This exercise finds the biaxial strain in the (110) plane giving AgPt3 (Cu3Au type) a volume per atom of 15.027 Å³, within 0.010 Å³. All runs are LDA calculations in VASP. The choice of settings is limited to 0, +0.5, +1 and +1.5 %.

We start at +1 % and obtain 15.183 Å³.

So far the result is too high. We know that stretching a crystal usually gives it more volume. This points to 0 % as the next setting, which gives 15.029 Å³.

The deviation from the target of 15.027 Å³ is within the tolerance, so no further runs are needed.